Which of 11 films that contain tellurium has a band gap of 0.529 eV, within 0.060 eV? We calculate the band gap candidate by candidate with LDA in the unnamed code. The following table gives the mean nearest-neighbour distance of the candidates, as obtained in earlier calculations.

| candidate | crystal structure | film | mean nearest-neighbour distance (Å) |
|---|---|---|---|
| AlAgTe2(110) | I-42d | 11.0 Å | 2.6012 |
| Be2Cd2HgTe5(11-20) | R3m | 8.6 Å | 2.5561 |
| ZnCdTeSe(11-20) | R3m | 10.5 Å | 2.5028 |
| CdSnTe2(11-20) | R-3m | 6.5 Å | 2.8823 |
| Te5Se(100) | C2 | 11.8 Å | 2.7220 |
| Mg2CdHg2Te3S2(010) | Cm | 8.7 Å | 2.5558 |
| MgSnTeS(11-20) | R3m | 10.1 Å | 2.5864 |
| ZnHg2Te2S(010) | – | 13 Å, S at the surface | 2.5132 |
| Zn2CdHg2Te5(010) | Cm | 6.6 Å | 2.6367 |
| GaIn3Te4(100) | I-42m | 16.4 Å | 2.8324 |
| ZnHg2Te3(010) | Imm2 | 6.7 Å | 2.6494 |

Among films that contain tellurium, a larger mean nearest-neighbour distance has mostly gone together with a smaller band gap in earlier results, and the search makes use of this. The search opens with ZnHg2Te3(010). Its band gap is 0.972 eV. To lower the result, we pick Te5Se(100), whose mean nearest-neighbour distance is larger at 2.7220 Å. The calculation gives 0.569 eV. The result lies within the tolerance. We take this crystal as the answer and end the search.